Which pressure gives Ti2AlMoC2 (P6_3mc) a density of 5.499 g/cm³ within 0.010 g/cm³? Runs with PBE in Quantum ESPRESSO answer this. Runs are possible only at 0, 2.5, 5 and 7.5 GPa.

Run 1 at 0 GPa: 5.390 g/cm³. Current value: too low. Because pressure raises the density, the search moves to 2.5 GPa and obtains 5.463 g/cm³. Correct direction but too small a step. Run at 5 GPa gives 5.532 g/cm³. The available settings cannot reach 5.499 g/cm³ within tolerance. It falls between the results for the neighbours 2.5 GPa and 5 GPa, of which 5 GPa is nearer at 5.532 g/cm³. Linear interpolation suggests a setting of about 3.8 GPa.